# V2O5 (single layer): finding the biaxial strain in its plane that gives a chosen film height

The task is to find the biaxial strain in its plane that gives V2O5 (single layer) a film height of 6.992 Å, to within 0.009 Å. The film height is calculated with PBE in Quantum ESPRESSO 7.5. The settings open to calculation are -0.75, 0, +0.75 and +1.5 %.

A first calculation at 0 % gives 7.102 Å. With the value above the target, a probe at +0.75 % follows. It returns 7.043 Å. By a linear estimate, the target lies at about +1.40 %. The closest setting we can use is +1.5 %, which gives 6.989 Å. With this result the target is met within the tolerance. In total the search took three runs.